We look for a Debye temperature of 194.7 K, within 10.0 K, among 12 crystals of 5 elements. Each candidate is calculated separately. The method is MACE-MPA-0, the program MACE. For each candidate we already know the mean atomic mass:

```
candidate       structure  mean atomic mass (u)
Al3In3Bi2SbAs3         Cm                  99.2
Hf2Ti4SiGeO16        I222                  37.7
PdPtIr2Si2Ge2          Pm                 110.9
LaCeAu2Bi2Sb2        Pmm2                 166.8
Al2In4B2Sb3As5       Amm2                  79.7
AlCdCuHgSe4           I-4                  89.9
ZnAlGa3CdO8           R3m                  38.7
MgCdSi2As2P2           C2                  50.6
Cd2Bi2S4IBr            Cm                  97.8
Zr2Ta2PC2N         P4/mmm                  76.7
NiPdIr2Si3Ge           Pm                  88.3
GaIn3SbAs2P            Pm                  89.6
```

The mean atomic mass helps us here. In earlier results for crystals of 5 elements, crystals with a higher mean atomic mass mostly had a lower Debye temperature.

Our first choice is GaIn3SbAs2P. The calculated Debye temperature is 227.7 K.

Too high. We need a higher mean atomic mass, so we take Al3In3Bi2SbAs3 (99.2 u). It gives 167.8 K.

Linear estimate puts the mean atomic mass at about 94.9 u, so Cd2Bi2S4IBr (97.8 u) is next. It gives 167.0 K.

The rule of thumb did not work for Cd2Bi2S4IBr. Its result lies further from the target. The mean atomic mass is only part of the story. We go on. Since the result is too low, a candidate with a lower mean atomic mass was selected, namely AlCdCuHgSe4 (89.9 u), which gives 196.9 K.

This crystal meets the target of 194.7 K. The search ends after four runs.